At which pressure does the volume per atom of CaS (rock salt) come to 21.665 Å³? The answer is found by calculations with PBEsol in ABINIT. A deviation of up to 0.030 Å³ is accepted. Only the settings 0, 0.5, 1, 1.5 and 2 GPa are available for runs.

At 0 GPa, the first run gives 22.321 Å³. The value so far is too high. Since pressure lowers the volume per atom, the next setting is taken from the side this points to. That setting is 0.5 GPa. It gives 22.142 Å³. A linear estimate from the last two runs puts the target near 1.83 GPa. The closest setting that can be used is 2 GPa. It gives 21.649 Å³. This value lies within the tolerance. The search is complete after three runs.